At which biaxial strain in the (0001) plane does the mean nearest-neighbour distance of ZrNbN2 (P-6m2) reach 2.1871 Å, within 0.0030 Å? Calculations with LDA in VASP answer this. The available settings are limited to -3, -1.5, 0, +1.5 and +3 %.

At 0 %, the first result is 2.2037 Å. It is known that stretching a crystal usually moves its atoms apart. The value so far being too high, -3 % was chosen next and gave 2.1751 Å. A linear estimate from the last two results puts the target near -1.7 %. The closest setting is -1.5 %, which gives 2.1891 Å. The target of 2.1871 Å is met within the tolerance, and the search is complete.